Goal: a formation energy of -0.405 eV/atom, with a tolerance of 0.060 eV/atom. Candidates: 10 crystals that contain tellurium. Method: PBEsol in VASP, one crystal per run. Already at hand is the mean atomic mass of every candidate:

```
candidate,mean atomic mass (u)
WTeO6 (R-3),51
Cd7Te3Se3S (Cm),103
HgPbTe2 (P-4m2),166
HgPd2Te3 (P-3m1),133
BaTiTeO2 (I4mm),69
LiAgP2Te6 (C2),94
Ag2HgSiTe3Se (Cm),113
CdPbTe2O6 (Pm),67
Zn5Cd5Te8S2 (Cm),99
Zn2Pb6Te5Se3 (Amm2),141
```

Earlier results for crystals that contain tellurium show that a higher mean atomic mass mostly goes with a higher formation energy. This guides the choice.

CdPbTe2O6 comes first, with a formation energy of -1.081 eV/atom. Too low. A crystal with a higher mean atomic mass comes next: Cd7Te3Se3S, at 103 u. It gives -0.365 eV/atom. This is the crystal that was looked for.